At which strain along [1-100] under uniaxial stress does K3NaSe2O8 (P-3m1) reach a density of 3.13 g/cm³, within 0.01 g/cm³? We determine this by PBEsol calculations with the unnamed code. In this protocol, the allowed settings are fixed to -3, -1.5, 0, +1.5 and +3 %. Intermediate settings cannot be run.

We begin with 0 %, which yields 3.18 g/cm³.

Known from physics: stretching a crystal usually lowers its density. With the current value too high, the search moves to +1.5 % and obtains 3.15 g/cm³.

A straight line through the last two runs reaches the target at about +2.5 %. The nearest available setting is +3 %, which gives 3.13 g/cm³.

Since this value is within the tolerance, we stop here, after three runs.